The aim is to find, among 11 crystals with the half-Heusler structure, a crystal whose shear modulus is 52 GPa to within 2 GPa. Candidates were calculated one after another using MACE-MPA-0 in MACE.

Earlier calculations provide the mean nearest-neighbour distance for every candidate, as given in the following table.

| candidate | mean nearest-neighbour distance (Å) |
|---|---|
| HfIrAs | 2.6536 |
| ZrNiGe | 2.5529 |
| TiNiGe | 2.4531 |
| LiTbPb | 2.8841 |
| HfNiGe | 2.5360 |
| VPtSi | 2.5058 |
| TaNiSi | 2.4400 |
| YAuSn | 2.9228 |
| VRuSi | 2.4935 |
| GdNiBi | 2.8306 |
| PtGeAs | 2.6460 |

For crystals with the half-Heusler structure, earlier results indicate that the shear modulus is mostly lower where the mean nearest-neighbour distance is larger. The choice of candidates follows this tendency.

For VPtSi, the first candidate, the calculated shear modulus is 42 GPa. The value lies below the target. TaNiSi, whose mean nearest-neighbour distance is smaller at 2.4400 Å, is therefore calculated next and gives 82 GPa. Linear estimate from the last two results: a mean nearest-neighbour distance of about 2.4893 Å. The closest remaining candidate is VRuSi, at 2.4935 Å. It gives 57 GPa. No untried candidate has a mean nearest-neighbour distance in the range from 2.4935 Å to 2.5058 Å, which is where the results so far and the guiding rule place the wanted crystal. The search therefore stops here. The nearest value obtained was 57 GPa, for VRuSi.